Volume per atom of KScSn2O6 (Pmm2) as a function of biaxial strain in the (010) plane

Sought: the biaxial strain in the (010) plane that gives KScSn2O6 (Pmm2) a volume per atom of 13.909 Å³ ± 0.030 Å³. Method: PBE. Program: VASP. Calculations are available only at -1.5, -0.75, 0, +0.75 and +1.5 %.

Run 1: 0 %, result 14.059 Å³.

The result is too high. The next setting, -1.5 %, was taken on the side indicated by the fact that stretching a crystal usually gives it more volume. It gave 13.762 Å³.

By a linear estimate from the two latest runs, the target lies at about -0.76 %. The run is made at -0.75 %, the nearest possible setting, and gives 13.909 Å³.

This satisfies the tolerance for the target value 13.909 Å³, and the search ends after three runs.